## Which of the crystals of space group I-4m2 has the required maximum zone-centre phonon frequency without LO shift?

Which of 16 crystals of space group I-4m2 has a maximum zone-centre phonon frequency without LO shift of 940 cm⁻¹, to within 30 cm⁻¹? The maximum zone-centre phonon frequency without LO shift is calculated with SevenNet-0 in SevenNet, one candidate at a time.

The table below gives the bulk modulus of each candidate, taken from earlier calculations.

```
candidate    bulk modulus (GPa)
Sc2GeTe4                   39.3
ZrNiRuSi2                 171.3
Cd5TeSe2S2                 43.5
SiGeSn2O8                 183.7
AlIn2As2P                  57.7
LaTaSiGeO8                162.2
GaIn4Bi3As2                36.6
Al2CuPSe2                  69.6
GaIn4Sb3As2                40.1
NiPtSi                    183.6
ScAl2N3                   185.7
CaMnIrP2                  123.2
ZrVRuSi2                  179.6
YTaSiGeO8                 181.9
Hf2SiGeO8                 205.7
ZrVIrSi2                  176.5
```

Among crystals of space group I-4m2, a higher bulk modulus has mostly gone with a higher maximum zone-centre phonon frequency without LO shift in earlier results, and this guides which candidate to try.

The search opens with ZrVIrSi2, which gives 497 cm⁻¹. The target has not been reached, and so the next choice is Hf2SiGeO8, with a higher bulk modulus (205.7 GPa). This gives 937 cm⁻¹. This is the crystal that meets the target of 940 cm⁻¹, and we stop after two runs.